For AlGaPN (P3m1), the thickness of a film with (11-20) faces required for an ionisation energy of 5.362 eV within 0.030 eV is located by successive LDA runs in VASP. Calculations are available only at the following settings: 3.5, 5.2, 6.9 and 8.6 Å.

An initial run at 8.6 Å gives 5.108 eV. An extreme setting was tried first. Its result was too low, which leaves only the settings on one side of it. Of these, 5.2 Å is run next and gives 5.536 eV. The target lies between the results at 5.2 Å and 8.6 Å. The intermediate setting 6.9 Å gives 5.353 eV. This meets the target of 5.362 eV within tolerance, and the search stops.

The complete run sequence, in order of execution, is given below.

\begin{tabular}{lr}
\hline
thickness (Å) & ionisation energy (eV) \\
\hline
8.6 & 5.108 \\
5.2 & 5.536 \\
6.9 & 5.353 \\
\hline
\end{tabular}